## Finding the thickness of a film with (100) faces that gives HfO2 (P4_2/nmc) the electron affinity we want

Our task is to find the thickness of a film with (100) faces at which HfO2 (P4_2/nmc) has an electron affinity of 2.140 eV, within 0.020 eV. We shall do this by running r2SCAN calculations in VASP. Before these calculations, the crystal structures were relaxed with a different method, PBE. We are limited to a fixed set of settings here, namely 3.6, 5.4, 7.2 and 9 Å, so no other values can be chosen.

We begin at 5.4 Å, which gives 1.975 eV.

Since the result is too low and one point tells us nothing about the direction, we add a run at 7.2 Å. This gives 1.945 eV.

We moved in the wrong direction. Going to the other side, at 3.6 Å, gives 2.140 eV.

This lies within the tolerance, so the search is finished after three runs.